# The pressure at which La3Mn3Al2C2 (P-4m2) reaches a given net spin moment per atom

To find the pressure at which La3Mn3Al2C2 (P-4m2) has a net spin moment per atom of 0.559 μB (within 0.004 μB), calculations were run with LDA using VASP. The geometries were not relaxed with the method used for the values here, but with PBEsol. The data set contains runs for 0, 4, 8 and 12 GPa, and for no other settings.

The first run, at 0 GPa, gives 0.644 μB. The first run used a setting at one end of the available range, and its value came out too high. Only settings on one side of it remain, so the next run uses 4 GPa. It gives 0.626 μB.

Moving further in the same direction, the run at 8 GPa gives 0.595 μB. Drawing a straight line through the last two results puts the target near 12.6 GPa. The closest setting that can be used is 12 GPa, and it gives 0.557 μB. The result is within the tolerance, so the search stops here.

Below, the runs described in this section are gathered in one table, kept in the order in which they were made.

```json
[
  {"pressure (GPa)": 0, "net moment per atom (μB)": 0.644},
  {"pressure (GPa)": 4, "net moment per atom (μB)": 0.626},
  {"pressure (GPa)": 8, "net moment per atom (μB)": 0.595},
  {"pressure (GPa)": 12, "net moment per atom (μB)": 0.557}
]
```